Which of 12 crystals of space group P-6m2 has an effective hole mass of 0.282 mₑ, within 0.040 mₑ? To find out, the effective hole mass is calculated with PBEsol in Quantum ESPRESSO for one candidate at a time.

As a starting point, the minimum direct gap of each candidate is taken from earlier calculations and shown in the table.

| candidate | minimum direct gap (eV) |
|---|---|
| ScAlN2 | 1.77 |
| Sr3Te2Se | 2.33 |
| Na3LiS4 | 1.05 |
| GaAlN2 | 1.89 |
| Sc2AlInO6 | 2.76 |
| Y2GaInO6 | 2.64 |
| Ba3Te2Se | 1.97 |
| Sc5GaN6 | 1.55 |
| Y2ScAlO6 | 3.13 |
| Ba3SeS2 | 2.13 |
| Sc2AlBiO6 | 2.08 |
| Sc2AlGaO6 | 3.37 |

Earlier results for crystals of space group P-6m2 show that those with a larger minimum direct gap mostly have a larger effective hole mass. This trend guides the choice of candidates. A first calculation, for GaAlN2, yields an effective hole mass of 0.450 mₑ. Above the target as it is, this result calls for a crystal with a smaller minimum direct gap. The choice falls on Sc5GaN6, with 1.55 eV, which gives 0.310 mₑ. This crystal is the one sought, and the search ends after two runs.